# Finding the strain along [001] under uniaxial stress that gives MgSe (rock salt) a target band gap

The aim of this search is to find the strain along [001] under uniaxial stress at which the band gap of MgSe (rock salt) reaches 1.719 eV, within 0.010 eV. Each run is an LDA calculation in the unnamed code. Only the settings 0, +1.2, +2.4 and +3.6 % can be computed.

The first run, at +3.6 %, gives 1.501 eV.

The first run used the setting at one end of the available range, and its result was too low. Only settings on one side of it remain, so the next run uses +2.4 %, which gives 1.565 eV.

From the last two runs, a linear estimate puts the target at about -0.5 %. The run is made at 0 %, the nearest available setting, and gives 1.716 eV.

This value matches 1.719 eV within the tolerance, which ends the search.